Determination of the biaxial strain in the (001) plane required for a given minimum direct gap of LiI (rock salt)

The question is at which biaxial strain in the (001) plane the minimum direct gap of LiI (rock salt) reaches 4.494 eV, within 0.008 eV. It is answered by calculations with PBE in Elk. The structures used here are those obtained earlier by relaxation with PBEsol. At settings other than -1.5, -0.75, 0, +0.75 and +1.5 %, no runs could be done.

The search begins at +1.5 %, where the result is 4.382 eV.

Since the search began at an end of the range and the result there is too low, only one side of the range is left to examine. The calculation at 0 % gives 4.497 eV.

With this value the tolerance is met, and the search is complete.